The aim is a mean nearest-neighbour distance of 1.8951 Å for SiGeSn2O8 (P2/m), within 0.0007 Å. The biaxial strain in the (001) plane required is searched for with MACE-MPA-0 in MACE 0.3.16. No settings other than -3, -2, -1 and 0 % were considered in the runs.

Starting at 0 %, a value of 1.8998 Å is obtained. The result is too high, and stretching a crystal usually moves its atoms apart. The next setting is therefore -1 %, for which 1.8951 Å is obtained. With this, the tolerance is satisfied. In total, two runs were made.